# Choosing from crystals that contain calcium on the basis of formation energy

This entry seeks a crystal with a formation energy of -1.6521 eV/atom, within 0.0600 eV/atom, among 10 crystals that contain calcium. Each candidate is calculated in turn with PBE, using VASP 6.6.1. The volume per atom of each candidate is known from earlier calculations and is listed below.

```
candidate             volume per atom (Å³)
CaV2C2 (P4mm)                         15.9
Ca2Mn6As5 (I4/mmm)                    17.1
CaZnCdTe3 (P3m1)                      36.5
SrCaRu2O6 (P4/mmm)                    12.3
Ca3Ag3AsP2 (P-6)                      20.7
CaPb2 (P6_3/mmc)                      32.9
Ba2CaZr2HfO9 (Amm2)                   14.8
Ca3Zn2Ni2Si4 (P-3m1)                  19.7
CaYCuAgO5 (P4mm)                      13.6
CaLaBi2O6 (Fm-3m)                     17.1
```

For crystals that contain calcium, earlier calculations indicate that the formation energy is mostly higher where the volume per atom is larger. The selection of candidates follows this trend.

For CaZnCdTe3, the first candidate, the formation energy comes out at -0.7192 eV/atom.

The result exceeds the target. The next candidate is therefore CaPb2, whose volume per atom is smaller at 32.9 Å³, and it yields -0.3144 eV/atom.

Contrary to the rule of thumb, CaPb2 lies further from the target, which shows that the volume per atom is not all that counts. With the result above the target, Ca3Ag3AsP2 follows, having a volume per atom of 20.7 Å³, which is smaller. Its result is -0.7764 eV/atom.

The value lies above the target, so CaYCuAgO5, whose volume per atom of 13.6 Å³ is smaller, is calculated next, giving -1.6439 eV/atom.

The result falls within the tolerance of the target, so this is the crystal being sought.